At which share of Li replaced by Na does the lattice parameter a of LiLuRhSb (F-43m) come to 4.592 Å, within 0.007 Å? The question is addressed by calculations with PBEsol, carried out in VASP. Calculations are available only at 0, 33.3, 66.7 and 100 %, so the question can be answered only for these settings.

At 33.3 %, the initial calculation yields 4.629 Å. A second run at 100 % serves to find the direction, as the first value is too high. This run yields 4.721 Å. From a straight line through the latest two points, the target is expected at about 6 %. The next run therefore uses 0 %, the closest available setting, and yields 4.587 Å. That value is acceptable, and the search is complete.